## Finding the strain along [010] under uniaxial stress that sets the minimum direct gap of FePI (Pmn2_1)

We ask at which strain along [010] under uniaxial stress the minimum direct gap of FePI (Pmn2_1) reaches 0.84 eV, within 0.01 eV. r2SCAN calculations in VASP 6.6.1 answer this. Calculations are available only at -2, -1, 0, +1 and +2 %.

At 0 %, the result is 0.90 eV. This exceeds the target. A single run gives no direction. At +2 %, the result is 0.78 eV. A straight line through the last two runs reaches the target at about +1.0 %. The nearest available setting is +1 %. It gives 0.84 eV. This is within the tolerance of the target, so the search stops.

The table below lists all runs in the order in which they were made.

```
strain (%)  minimum direct gap (eV)
0                              0.90
2                              0.78
1                              0.84
```